Using UPET at the PET-MAD-S 1.6 level, we search for the share of P replaced by Sb at which the lattice parameter b of Al3As2P (Imm2) equals 11.951 Å within 0.030 Å. Runs could be performed exclusively at 0, 25, 50, 75 and 100 %, and no intermediate settings were considered.

We begin at 0 %, which gives 11.904 Å. A result that is too low at the outermost setting leaves only one direction open. The subsequent run therefore used 50 %, for which the value was 12.158 Å. The target lies between the results at 0 % and 50 %, so the next run is made at 25 %, between them. It gives 12.030 Å. Although 0 % and 25 % are neighbouring settings whose results enclose the target of 11.951 Å, both remain outside the tolerance. The search therefore ends without a match. The closest result, 11.904 Å, belongs to 0 %, and interpolation suggests that the target would be reached at about 9 %.